**Search over biaxial strain in the (110) plane for a chosen mean nearest-neighbour distance of GaInCdSe4 (I-4)**

The question was at which biaxial strain in the (110) plane the mean nearest-neighbour distance of GaInCdSe4 (I-4) would be 2.4598 Å, with a tolerance of 0.0010 Å. It was answered by runs with r2SCAN in GPAW. The runs were restricted to the following settings: -4.5, -3, -1.5 and 0 %.

The search began at 0 %, where the calculation gave 2.4863 Å. The result up to this point was too high. Because stretching a crystal usually moves its atoms apart, the setting was changed to -3 %. This gave 2.4682 Å. The straight line through the two most recent results crossed the target near -4.4 %. At -4.5 %, the nearest available setting, the result was 2.4602 Å. This met the tolerance, and the search stopped after three runs.